We want to find the biaxial strain in the (001) plane at which MgZn2O3 (Imm2) has a mean nearest-neighbour distance of 1.998 Å, give or take 0.001 Å. To get there we run PBE calculations in VASP 6.6.1. The settings we can run are 0, +1, +2 and +3 %, and those are the only ones available to us.

A first run at 0 % gives 1.991 Å.

The result is too low. It helps to recall that stretching a crystal usually moves its atoms apart. Following that, we try +2 %, which gives 1.998 Å.

This is close enough to 1.998 Å, and we can stop after two runs.